### Identification of a crystal with a specified density among crystals that contain germanium

The objective was a density of 8.042 g/cm³, within 0.300 g/cm³, from one of 14 crystals that contain germanium. Candidates were calculated one after another in SevenNet with SevenNet-l3i5. The table below gives the known mean atomic mass for every candidate.

```
candidate       structure  mean atomic mass (u)
Co2PdGe           Heusler                  74.2
Zr2SiGeO8            Imm2                  34.3
NiPdGe2            Pmc2_1                  77.6
Zr3GeO8              Immm                  39.5
CoNiSiGe           Pmc2_1                  54.6
GeBiSbTe4              P2                 130.5
ZrGeN2               R-3m                  48.0
ScZr3Hf4Si4Ge4         Cm                  89.7
VCu2Ge             P4/mmm                  62.7
Ti4GeSnO12           C222                  31.9
Pt4Si3Ge3           P-6m2                 108.2
Ge2SnPb               R3m                 117.8
Si3Ge               P-4m2                  39.2
WSiGe                  Cm                  94.9
```

Among crystals that contain germanium, earlier data showed mean atomic mass and density mostly rising together: a higher mean atomic mass usually meant a higher density. Candidates were picked accordingly.

1. The initial candidate, WSiGe, yielded a density of 10.862 g/cm³.
2. With the result too high, the search moved to a lower mean atomic mass: CoNiSiGe (54.6 u), which gave 7.152 g/cm³.
3. A straight-line estimate through the two latest results pointed to a mean atomic mass near 64.3 u. Among the candidates left, VCu2Ge (62.7 u) was closest. Its result was 7.944 g/cm³.

The result met the target of 8.042 g/cm³ within the tolerance, so this was the crystal being sought.